The target is a volume per atom of 32.17 Å³ for SnTe (rock salt), with a tolerance of 0.06 Å³. The setting varied is the biaxial strain in the plane normal to [001]. Each run uses r2SCAN in the unnamed code. Calculations are available only at -3, -2.5, -2, -1.5, -1, -0.5 and 0 %.

Run 1 is at −1.5 % and gives 31.36 Å³. A result that is too low calls for a change of setting. The change is chosen because stretching a crystal usually gives it more volume. −1 % is taken next. It yields 31.68 Å³.

A linear estimate gives about −0.23 %. The run is made at 0 %, as close as the settings allow. The result is 32.30 Å³. The target lies between the results at −1 % and 0 %. The next run is at −0.5 %, between the two. It gives 31.99 Å³. No setting meets the tolerance. The target of 32.17 Å³ falls between the results for −0.5 % and 0 %. These two settings are neighbours. 0 % comes closest, at 32.30 Å³. Linear interpolation puts the target at about −0.21 %.

For reference, the following table gives every run in the order in which it was made.

```
strain (%),volume per atom (Å³)
-1.5,31.36
-1,31.68
0,32.30
-0.5,31.99
```